We want to find the strain along [0001] under uniaxial stress at which the volume per atom of Be2CdHgS4 (P3m1) reaches 19.67 Å³, within 0.01 Å³. We answer this with calculations using PBE+rVV10L in VASP. The runs are limited to -1.5, -0.75, 0, +0.75 and +1.5 %.

We start at +1.5 %. The result is 19.83 Å³. It is known that stretching a crystal usually gives it more volume. The current value is too high, so the next setting was 0 %. This run gave 19.74 Å³. A straight line through the last two runs reaches the target at about -1.17 %. The nearest setting we can use is -1.5 %. It gives 19.67 Å³. This is within the tolerance, and the search is finished.